The share of K replaced by Li that gives KI (rock salt) a chosen mean nearest-neighbour distance

For KI (rock salt), the mean nearest-neighbour distance depends on share of K replaced by Li. The aim is a value of 2.9324 Å, within 0.0300 Å. The calculations are done with PBEsol in VASP. The settings at which a calculation may be performed are restricted to 0, 25, 50, 75 and 100 %.

A first calculation at 75 % gives 3.1517 Å.

Too high so far. One point cannot show the trend. The next run is at 100 %, and it gives 2.9512 Å.

This result is within the tolerance. In total the search used two runs.